A series of PBEsol+D3(BJ) calculations in GPAW 26.7.0 was undertaken to establish the pressure at which the lattice parameter c of AlAgSe2 (I-42d) lies within 0.01 Å of 10.79 Å. Only the settings 0, 0.5, 1, 1.5 and 2 GPa are open to calculation in the present work.

The initial run was made at 1 GPa and produced 10.83 Å.
Because pressure usually shortens the lattice parameters, a value that is too high indicates which side of the range to pursue. The run at 1.5 GPa was chosen on that basis and yields 10.79 Å.
The result is within the tolerance, so no further runs are required.